To find a crystal among 10 crystals that contain lead whose formation energy equals −2.601 eV/atom within 0.100 eV/atom, we calculated the formation energy candidate by candidate using LDA in SIESTA. The table below lists the mean nearest-neighbour distance of each candidate, as known from earlier calculations.

```
candidate           structure  mean nearest-neighbour distance (Å)
Ba4SnPbO8                Cmmm                                 2.22
SiPbO3       cubic perovskite                                 2.00
LiSiPb               P6_3/mmc                                 2.87
Pb4Bi2Te2S5              R-3m                                 2.96
MgPbI2O2                 Pmm2                                 2.41
Mg2Pb               CdI2 type                                 3.14
Sr3Ti2PbO9             P4/mmm                                 2.11
Ge2Pb5C3                  R3m                                 2.46
Pb3TeSe2                 C2/c                                 3.05
BaSrPb2O6                Imm2                                 2.25
```

For crystals that contain lead, a larger mean nearest-neighbour distance has mostly been found alongside a higher formation energy in earlier results, which informed the order in which candidates were examined.

The first candidate, Pb4Bi2Te2S5, gives a formation energy of −0.610 eV/atom. As the value lies above the target, the search continued with BaSrPb2O6, which has a smaller mean nearest-neighbour distance of 2.25 Å and gives −2.057 eV/atom. The value exceeds the target, and we therefore selected Sr3Ti2PbO9, whose mean nearest-neighbour distance of 2.11 Å is smaller. Its calculation gives −3.150 eV/atom. A straight line through the last two results puts the target at a mean nearest-neighbour distance of about 2.18 Å. Of the candidates left, Ba4SnPbO8 comes nearest, with 2.22 Å. It gives −2.604 eV/atom. The crystal thus meets the target of −2.601 eV/atom within the tolerance and is the one the search was aimed at.